Calculations with PBE in CP2K are run on one candidate at a time to find which of 8 crystals that contain palladium has a density of states at the Fermi level of 0.311 states/eV per atom, within 0.004 states/eV per atom. Values of the volume per atom for all candidates, taken from earlier calculations, appear in the following table.

```
candidate   structure  volume per atom (Å³)
PdF2           rutile                 14.27
NiPdSi2        Pmn2_1                 13.79
PdPtGe2          P4mm                 16.47
CoPdSi2Ge2       R-3m                 15.78
Ni2PdPtSi4         Pm                 13.84
PdPtGe2        Pmc2_1                 16.92
CuPdSi4          R-3m                 15.85
PdPtSiGe       Pmn2_1                 16.13
```

The choice of candidates followed a trend seen in earlier results for crystals that contain palladium, where a larger volume per atom mostly comes with a lower density of states at the Fermi level. The first candidate is NiPdSi2, which gives 0.328 states/eV per atom. Since the value lies above the target, the search moves to a larger volume per atom and takes Ni2PdPtSi4 (13.84 Å³), which yields 0.380 states/eV per atom. Contrary to the rule of thumb, Ni2PdPtSi4 took the value further from the target. The volume per atom evidently does not decide the outcome by itself, and the search goes on. Being above the target, this calls for a larger volume per atom. The next candidate is therefore PdF2, whose volume per atom of 14.27 Å³ leads to 0.768 states/eV per atom. With PdF2, the result moved the wrong way despite the rule of thumb, so other factors besides the volume per atom play a part. The search is continued. Being above the target, this calls for a larger volume per atom. The next candidate is therefore PdPtGe2 (Pmc2_1), whose volume per atom of 16.92 Å³ leads to 0.309 states/eV per atom. This crystal is the one that was looked for, and the search stopped here.